For Sc (hcp), the pressure is varied until the density reaches 3.026 g/cm³ within 0.010 g/cm³. Each run is a PBE calculation in VASP. The data set covers 0, 1.5, 3 and 4.5 GPa and no intermediate settings.

The search opens with a run at 1.5 GPa, which gives 3.111 g/cm³. The value so far is too high. Since pressure raises the density, the next run uses 0 GPa, which gives 3.031 g/cm³. This is within the tolerance, so the search ends here.